Which biaxial strain in the (0001) plane brings the minimum direct gap of Ga3As2P (P3m1) to 1.075 eV, give or take 0.010 eV? The calculations below, done with r2SCAN in GPAW 26.7.0, settle it. Before these runs, all structures were relaxed with PBE. As for the grid, it covers -1.5, -0.75, 0, +0.75 and +1.5 % and nothing in between, since no other settings could be run.

A first run at 0 % yields 1.040 eV. Since the value is too low and a single point gives no direction, I tried +1.5 % next, which gives 0.835 eV. On the other side, at -0.75 %, the result is 1.107 eV. No setting hits the target. The target of 1.075 eV lies between the results for -0.75 % and 0 %, two neighbouring settings, but neither is within tolerance. The closest is -0.75 % at 1.107 eV, and a straight line between the two results reaches the target at about -0.39 %.